There are 16 crystals of space group R3m to choose from. The aim is a minimum optical phonon frequency of 18.6 cm⁻¹, within 4.0 cm⁻¹. Candidates are calculated one after the other with r2SCAN in the unnamed plane-wave code.

We begin with known results. Earlier calculations provide the volume per atom of each candidate, as listed below.

```
candidate   volume per atom (Å³)
ZnTlAsSe                    26.9
SrZrO2                      19.2
AlIn4N5                     14.5
Cd2PCl                      28.0
Sc2GaIn2N5                  11.5
NbSiC2                      12.3
Al2Ga3N5                    11.0
ZrNbMoC2                    13.3
Mg2Zn5Te6S                  28.6
TaVWC2                      11.4
MgZn3SeS3                   21.1
Ga3AlN4                     11.1
WMoC                        12.4
CdO                         16.3
Ga2O3                       10.2
AlGa2In2P5                  22.5
```

The choice is guided by a trend. For crystals of space group R3m, those with a larger volume per atom mostly show a lower minimum optical phonon frequency.

The starting candidate is Ga3AlN4. The value obtained is 107.8 cm⁻¹. Too high. We move to a larger volume per atom and select Cd2PCl, with 28.0 Å³. There the value is 33.7 cm⁻¹. This is too high. The next candidate should have a larger volume per atom. We take Mg2Zn5Te6S, with a volume per atom of 28.6 Å³. It gives 21.2 cm⁻¹. The search is complete after three runs. This is the crystal sought.